The task is to find the biaxial strain in the (0001) plane that brings the band gap of LaMg2Te3F (P-6m2) to 1.79 eV, within 0.01 eV. Each run is a calculation with r2SCAN in GPAW 26.7.0. The geometries were not relaxed with the same method. They had been relaxed with PBEsol in advance. Calculations are available only at the following settings: 0, +0.8, +1.6 and +2.4 %.

At 0 %, the starting point, the value is 1.86 eV. The value from the first run is too high. That run used the outermost setting, so nothing lies further in that direction. We therefore turn to +0.8 %, and obtain 1.82 eV.

Drawing a straight line through the last two points, we expect the target near +1.40 %. The run at +1.6 %, the nearest setting, gives 1.79 eV. This lies within the tolerance of the target, so the search ends.